The aim is to find the strain along [100] under uniaxial stress giving TaNb3P4 (C2) a uniaxial stress of 3.5 GPa, accurate to 0.8 GPa. Each run is a PBEsol calculation in VASP. Only the settings -2, -1, +1 and +2 % are available for runs.

At −2 %, the first value obtained is −8.3 GPa. The value so far is too low. Since more stretching needs more tensile stress, the next run moves to +1 %, which gives 3.8 GPa.

That is within the tolerance, and the search is complete. An interpolation between the runs puts exactly 3.5 GPa at roughly +0.93 %.